Using Quantum ESPRESSO 7.5 and r2SCAN, a series of runs was performed on Na3I2Cl (P-3m1) to locate the biaxial strain in the (0001) plane at which its band gap equals 4.11 eV within 0.01 eV. The crystal structures used here had previously been relaxed with PBE. Runs can be carried out at -1.5, 0, +1.5 and +3 % and at no other settings.

Starting at −1.5 %, the calculation returns 3.96 eV.

With the first run at the outermost setting and its value too low, only settings on the opposite side are left to consider. The next run, at +1.5 %, gives 4.06 eV.

From a linear estimate based on the last two runs, about +3.0 % is expected to give the target. The calculation is therefore run at +3 % and returns 4.10 eV.

This agrees with the target of 4.11 eV within the tolerance, and the search ends after three runs.